So for PbTe (rock salt), we're looking for the strain along [001] under uniaxial stress where the density comes out at 7.66 g/cm³, within 0.01 g/cm³. The runs are PBE, done in SIESTA. Runs are possible at 0, +0.5, +1 and +1.5 %. That's the full list.

We start at +0.5 %. That gives 7.73 g/cm³. The last value was too high. We know stretching a crystal usually lowers its density. That tells us the side to search. +1.5 % is next, and it gives 7.66 g/cm³. That is close enough to 7.66 g/cm³. The search is done after two runs.